Which of 16 crystals of space group P-43m has a band gap of 1.0 eV, within 0.1 eV? We calculated the band gap with HSE06 in the unnamed plane-wave code, one candidate at a time. The crystal structures had been relaxed beforehand with PBE. For each candidate, the table gives the known mean atomic mass.

| candidate | mean atomic mass (u) |
|---|---|
| Cd3HgTe4 | 131.03 |
| Hg4Te3Se | 158.02 |
| NbCu3S4 | 51.47 |
| GaSb3N4 | 61.38 |
| GeSn4C3 | 72.94 |
| NbAg3Se4 | 91.55 |
| NbCu3Se4 | 74.93 |
| Sc3GaN4 | 32.58 |
| CdHg3Te4 | 153.07 |
| NbAu3Se4 | 124.96 |
| Y3GaN4 | 49.06 |
| Si3Ge4Sn | 61.69 |
| GeC7 | 19.59 |
| TaCu3S4 | 62.48 |
| Hg4TeSe3 | 145.86 |
| GaIn3N4 | 58.78 |

The choice of candidates followed a trend from earlier results for crystals of space group P-43m. In these, the band gap mostly falls as the mean atomic mass rises.

For Hg4TeSe3, the first candidate, the band gap is 0.0 eV.

To raise the result, we chose NbAu3Se4, whose mean atomic mass is lower (124.96 u). This gives 1.3 eV.

A straight line through the last two results puts the target at a mean atomic mass of about 129.78 u. Of the remaining candidates, Cd3HgTe4 comes nearest (131.03 u). It gives 1.0 eV.

It is therefore the crystal we were looking for. The search took three runs.